A mean nearest-neighbour distance of 2.50 Å, within 0.03 Å, is to be found among 12 crystals that contain aluminium. Calculations with LDA in the unnamed plane-wave code are carried out for one candidate at a time. The candidates are listed below together with their mean atomic mass, which is already known.

\begin{tabular}{lr}
\hline
candidate & mean atomic mass (u) \\
\hline
AlB3P4 (P-6m2) & 23 \\
MgZnAl4O8 (F-43m) & 23 \\
SrZrAl2O6 (I-42m) & 33 \\
AlCo2Mo (Heusler) & 60 \\
ScAlGa2O6 (R3) & 31 \\
TiAl4Mo (Amm2) & 42 \\
AlPt3 (Cu3Au type) & 153 \\
LaAlSnPbO6 (F-43m) & 59 \\
AlIn3P2N2 (R3m) & 58 \\
LaNb2AlO8 (C2) & 40 \\
AlGa2InO6 (R3) & 38 \\
Al2CuIr (Cmmm) & 77 \\
\hline
\end{tabular}

For crystals that contain aluminium, a higher mean atomic mass has mostly been found to go with a larger mean nearest-neighbour distance in earlier results, and the choice of the next candidate is guided accordingly.

1. The first candidate is ScAlGa2O6, for which a mean nearest-neighbour distance of 1.91 Å is obtained.
2. To raise the result, a crystal with a higher mean atomic mass is required, and Al2CuIr, with 77 u, is selected. It gives 2.51 Å.

This crystal is therefore the one that was sought, and the search ends.